### Finding the biaxial strain in the (001) plane that gives SiO2 (rutile) a target volume per atom

This search looks for the biaxial strain in the (001) plane at which SiO2 (rutile) reaches a volume per atom of 7.8 Å³, within 0.1 Å³. I ran the calculations with non-SCC DFTB in DFTB+. I can only run calculations at the following settings: -2, -1, 0, +1 and +2 %.

At 0 %, the first result was 7.5 Å³. So far the result is too low. It is known that stretching a crystal usually gives it more volume. On that basis I continued with +1 %, which gave 7.6 Å³.

From a straight line through the last two runs I expected the target near +3.0 %. The run at +2 %, the nearest setting, gave 7.8 Å³. The result lies within the tolerance of the target, so no further runs are needed.

Below I list the complete set of runs described so far, ordered as they were made.

```json
[
  {"strain (%)": 0, "volume per atom (Å³)": 7.5},
  {"strain (%)": 1, "volume per atom (Å³)": 7.6},
  {"strain (%)": 2, "volume per atom (Å³)": 7.8}
]
```